For SiC (zinc blende), the question is which biaxial strain in the (001) plane brings the mean nearest-neighbour distance to 1.905 Å, within 0.002 Å. Runs with Tersoff in LAMMPS settle it. Only a discrete set of settings can be examined here, namely 0, +1.5, +3 and +4.5 %.

We begin at 0 % and obtain 1.888 Å. It helps here to recall that stretching a crystal usually moves its atoms apart. The value obtained so far is too low, so the next run uses +3 %, on the side this indicates, and yields 1.912 Å. By a linear estimate from the two latest runs the target lies at about +2.1 %, so the next run is made at +1.5 %, the nearest setting available. It gives 1.900 Å. The available settings do not allow the target of 1.905 Å to be met within the tolerance. The two neighbouring settings +1.5 % and +3 % bracket it, and +1.5 % comes nearer, with 1.900 Å. A straight line between their results meets the target at about +2.1 %.